**BN (P6_3/mmc): strain along [11-20] under uniaxial stress required for a specified transverse strain**

Target: a transverse strain of 0.14 % for BN (P6_3/mmc), within 0.01 %. Setting varied: strain along [11-20] under uniaxial stress. Each run is calculated with rev-vdW-DF2 in VASP. The workflow accepts -1.6, -0.8, +0.8 and +1.6 % as settings and no others.

The initial run is made at +0.8 % and gives -0.07 %. -0.8 % is chosen next because the value is too low and a crystal that is stretched in one direction usually shrinks across it. The calculation returns 0.07 %. A straight line through the last two runs reaches the target at about -1.60 %. The nearest available setting is -1.6 %, which gives 0.13 %. With this result inside the tolerance, the workflow finishes after three runs.